The question is which of 13 crystals that contain aluminium reaches a formation energy of -1.5132 eV/atom, to within 0.0500 eV/atom. Each candidate is calculated separately with PBEsol, using Quantum ESPRESSO 7.5.

The following table gives the mean nearest-neighbour distance of the candidates, taken from earlier calculations.

```
candidate   structure  mean nearest-neighbour distance (Å)
Hf4Al2CN        P-3m1                               2.4104
Al2InNi3        P-3m1                               2.4649
NbAl2Ir         I-4m2                               2.7199
AlGaInAs3        Imm2                               2.4908
Al3CoAg          P3m1                               2.4701
Al6AsP5          C222                               2.3754
Al3InO6           R-3                               1.8906
Al2GaInSe6         P1                               2.3954
AlRuBi2O6         R-3                               2.0198
Al3CoCu          P3m1                               2.4095
LiAlPBr        P6_3mc                               2.3641
InAlN2           R-3m                               2.1390
Ti4Al3Cu       I4/mmm                               2.7642
```

For crystals that contain aluminium, earlier results give a useful rule: when the mean nearest-neighbour distance is larger, the formation energy is mostly higher too. The choice below follows this rule.

1. The first calculation is for Al6AsP5 and gives -0.5526 eV/atom.
2. To lower the result, we choose a smaller mean nearest-neighbour distance. The candidate AlRuBi2O6 (2.0198 Å) gives -1.5404 eV/atom.

This matches the target of -1.5132 eV/atom within the tolerance, so this crystal is the one we are looking for.